Runs with SCAN in GPAW are used to find the pressure at which La (bcc) reaches a lattice parameter a of 4.0662 Å. A deviation of up to 0.0080 Å is accepted. The settings available for runs are 0, 1, 2 and 4 GPa, and no others.

At 0 GPa, the first run yields 4.2389 Å. So far the result is too high. Since pressure usually shortens the lattice parameters, the next run uses 1 GPa. The result is 4.1916 Å. A straight line through the last two runs reaches the target at about 3.7 GPa. The nearest available setting is 4 GPa. It gives 4.0706 Å. This falls within the tolerance of the target value, 4.0662 Å. The search ends after three runs.